The task is to identify, from 12 crystals of space group C2/m, a crystal whose refractive index equals 1.559 within 0.020. I proceed candidate by candidate, calculating the refractive index with PBEsol in VASP.

Earlier calculations provide the band gap of every candidate, and I collect them here.

| candidate | band gap (eV) |
|---|---|
| TiSi3O8 | 1.705 |
| ZrW2O8 | 2.940 |
| Ba2LaNbO6 | 3.117 |
| Cd2HgC3N6 | 1.296 |
| Sr2PtSeO6 | 2.001 |
| Mg5ZnS6 | 1.809 |
| AlGaInN3 | 1.382 |
| Ba2Ag2O3 | 1.768 |
| Sr2BiSbO6 | 2.002 |
| ZnCd2C3N6 | 2.167 |
| NaLiCO3 | 4.312 |
| MgCd2C3N6 | 2.426 |

My choice is guided by earlier results for crystals of space group C2/m, in which those with a larger band gap mostly show a lower refractive index.

A first calculation, for Sr2BiSbO6, gives 2.263.

Since the value exceeds the target, the next candidate should have a larger band gap. I chose NaLiCO3 (4.312 eV) and obtained 1.559.

That matches the target of 1.559, and the search among the crystals is complete.